The task is to find the pressure at which the minimum direct gap of Cd4Te3Se (R3m) reaches 0.39 eV, within 0.01 eV. This is answered by calculations with PBE in VASP. Runs are possible at 0, 2, 4 and 6 GPa, and at no intermediate or other setting.

The search begins at 0 GPa, where the result is 0.30 eV. The first run, at the extreme setting, gave a value that was too low, which leaves only one direction open. The run at 2 GPa comes next and yields 0.38 eV. This result is acceptable within the tolerance, which ends the search.